Task: find the pressure at which the minimum optical phonon frequency of LuNiSb (half-Heusler) reaches 174.6 cm⁻¹, within 1.0 cm⁻¹. Calculations use PET-OMAD-S in UPET. Runs are possible at 0, 2, 4 and 8 GPa only.

First run, at 0 GPa: 156.0 cm⁻¹.

Too low on the first run, which used an end setting. The remaining settings all lie on one side. Next: 2 GPa. Result: 160.9 cm⁻¹.

The last two points, joined by a straight line, hit the target near 7.6 GPa. Next run: 8 GPa. Result: 175.2 cm⁻¹.

The target was 174.6 cm⁻¹. This result is within the tolerance, so the search stops.